**Finding the biaxial strain in the (0001) plane that gives RbScO2 (P6_3/mmc) a target band gap**

This work finds, by r2SCAN calculations with the unnamed code, the biaxial strain in the (0001) plane for which the band gap of RbScO2 (P6_3/mmc) equals 3.992 eV to within 0.006 eV. We considered exclusively the values -4.5, -3, -1.5 and 0 %.

We start at 0 % and obtain 4.013 eV. An initial calculation at the limit of the range gave a value above the target. Only settings in one direction are therefore left, and −1.5 % follows with 3.994 eV. Agreement with the target of 3.992 eV is within the tolerance, which concludes the search after two runs.